The band gap of AgCNO (Cmcm) depends on the biaxial strain in the (100) plane. Using Hartree-Fock in VASP 6.6.1, we search for the setting that brings it to 11.29 eV, within 0.02 eV. Structural relaxation was carried out beforehand, with r2SCAN+D3(BJ). The setup permits calculations at -2, -1, 0, +1 and +2 %, and no other values can be chosen.

The run at 0 % serves as a starting point and gives 11.14 eV. The result falls short of the target. With only one run, the direction is not yet known, so +2 % is tried next, giving 10.83 eV.

A linear estimate from the last two runs places the target near -1.0 %. We therefore run at -1 %, the closest setting available, and obtain 11.23 eV. Since the previous step did not go far enough, the search continues at -2 %, with the result 11.28 eV. The result falls within the tolerance, and the search stops after four runs.